**Locating the thickness of a film with (001) faces at which AlN (rock salt) reaches the wanted electron affinity**

At which thickness of a film with (001) faces does the electron affinity of AlN (rock salt) come to 1.374 eV, within 0.004 eV? We answer this with PBEsol runs in the unnamed code. The only settings we can calculate are 4, 10.1, 16.2 and 22.2 Å.

The run at 4 Å gives 1.979 eV.

The first run sits at an end of the available settings and comes out too high. That leaves settings on one side only. Next is 16.2 Å, which gives 1.375 eV. The result falls within the tolerance, and the search ends.